Which of 11 crystals that contain antimony has a band gap of 1.360 eV, within 0.040 eV? We calculate the band gap for one candidate at a time, using HSE06 in VASP 6.6.1. These results rest on structures relaxed with r2SCAN+D3(BJ), which is another method than the one used here.

The mean atomic mass is already known for every candidate. It is listed below.

```
candidate      structure  mean atomic mass (u)
GaSb3Te2Se3S          Cm                 95.92
In3SbTe6              Pm                123.18
BiSbTe3             C2/m                142.71
SbAsS3              C2/m                 58.57
GaSb3Te2Se2S2         Cm                 91.23
Bi3SbTe6             R3m                151.43
BiSbSe3             C2/m                113.53
BiSbS3              C2/m                 85.38
Sb2TeSeS             R3m                 96.43
Sc2BiSbTe6            Pm                118.63
Sb4Se3S3          P2_1/m                 82.01
```

Earlier results for crystals that contain antimony show that those with a higher mean atomic mass mostly have a smaller band gap. We use this to guide the choice. First in line is BiSbSe3. The calculated band gap is 0.963 eV. The result falls short of the target. So we look for a lower mean atomic mass and take GaSb3Te2Se2S2, with 91.23 u. Its result is 0.810 eV. This is a setback. GaSb3Te2Se2S2 lands further from the target, contrary to the rule of thumb, which shows that the mean atomic mass is not the only factor. We keep searching. We are below the target, so the next crystal should have a lower mean atomic mass. SbAsS3 fits, with 58.57 u, and gives 1.333 eV. The result lies within the tolerance, so we have found the crystal we wanted after three runs.